Calculations with r2SCAN in GPAW 26.7.0 were used to determine the pressure for which InAuO (Cmme) reaches a lattice parameter c of 4.528 Å, within 0.060 Å. Calculations are available only at 0, 3, 6, 9 and 12 GPa, so the answer is limited to these settings.

The first run, at 0 GPa, gives 4.711 Å.

So far the result is too high. Because pressure usually shortens the lattice parameters, the search continued with 3 GPa and obtained 4.398 Å.

Since the target of 4.528 Å lies between the results for 0 GPa and 3 GPa, which are neighbours among the available settings, and neither is within the tolerance, the search finds no suitable setting. The best is 3 GPa with 4.398 Å. A straight line through both results meets the target near 1.8 GPa.